**Looking through crystals that contain oxygen for a given band gap**

Among 13 crystals that contain oxygen, one is sought whose band gap is 2.15 eV within 0.20 eV. Calculations with r2SCAN in VASP 6.6.1 are run on one candidate after another.

We have the formation energy for all candidates from earlier calculations. They are listed here.

| candidate | structure | formation energy (eV/atom) |
|---|---|---|
| LaInO | P4/nmm | −2.329 |
| In2CdGeO6 | P-6m2 | −1.510 |
| SrTi2SnO6 | Fm-3m | −2.948 |
| ZrGeO3 | cubic perovskite | −2.194 |
| Sr3Tc2O8 | R-3m | −2.297 |
| HfSnSO3 | Cm | −2.276 |
| KZr2AlO6 | Amm2 | −3.090 |
| Ta2CuO6 | P-42_1m | −2.562 |
| TiIr2WO8 | Cmm2 | −1.884 |
| Al2Sn2O7 | C2/m | −2.218 |
| ZrHf3O8 | I-42m | −3.853 |
| Ti2GeO6 | C222 | −2.698 |
| AlCuO2 | P6_3/mmc | −2.338 |

For crystals that contain oxygen, the formation energy and the band gap have mostly moved in opposite directions in earlier results. So we pick candidates with that in mind.

1. For TiIr2WO8, the first candidate, the calculation gives 0.79 eV.
2. The value falls short, so we pick AlCuO2, with a lower formation energy of −2.338 eV/atom. Its result is 2.26 eV.

Found it after two runs. The search ends.